Here's a search for the biaxial strain in the (010) plane at which TiCl2F2 (Cmmm) has a minimum direct gap of 3.373 eV (tolerance 0.005 eV). All runs are PBE0, done in Quantum ESPRESSO. The crystal structures were relaxed beforehand with a different method, r2SCAN+D3(BJ). We can only run at -1, -0.5, 0, +0.5 and +1 %, which means the closest match among those is the best we can report.

The first run, at -1 %, gives 3.338 eV. Since the first run used an extreme setting and its value was too low, the search can only move one way from there. The next run, with 0 %, gave 3.388 eV. Going by a straight line through the previous two points, the target should be near -0.30 %. At -0.5 %, the nearest setting on offer, the result is 3.363 eV. The target of 3.373 eV falls between the results for -0.5 % and 0 %, two neighbouring settings, yet neither one is close enough. -0.5 % comes nearest at 3.363 eV. Interpolating linearly between them puts the target at roughly -0.30 %.